From 11 crystals that contain caesium, find one with a minimum direct gap of 1.4 eV, to within 0.2 eV. Candidates are calculated singly with HSE06@PBE in GPAW. All structures come from an earlier relaxation with PBE, a different method.

The table gives the known mean atomic mass of the candidates:

\begin{tabular}{lr}
\hline
candidate & mean atomic mass (u) \\
\hline
Cs2RbYF6 (Fm-3m) & 55.4 \\
Cs2SnI3Br3 (Fmm2) & 111.7 \\
Cs2Cd2Br3Cl3 (P-6m2) & 83.7 \\
CsInCl2 (Cmcm) & 79.7 \\
Cs3SbAsI9 (P3m1) & 124.1 \\
Cs3SbAsCl9 (P3m1) & 65.3 \\
Cs3SbAsBr9 (P3m1) & 93.9 \\
Cs3Sb2I9 (P-3m1) & 127.5 \\
Cs2Ba2Br3Cl3 (P-4m2) & 88.7 \\
CsInTeSe (Fmmm) & 113.6 \\
CsAu3SbCl (P3m1) & 146.8 \\
\hline
\end{tabular}

Guide for the choice: in earlier results for crystals that contain caesium, the minimum direct gap is mostly smaller where the mean atomic mass is higher.

Candidate one, Cs3SbAsBr9, has a minimum direct gap of 2.7 eV. That is too high, so a crystal with a higher mean atomic mass comes next: Cs2SnI3Br3, with a mean atomic mass of 111.7 u. It gives 1.3 eV. Since this result meets the target within the tolerance, this crystal is the answer.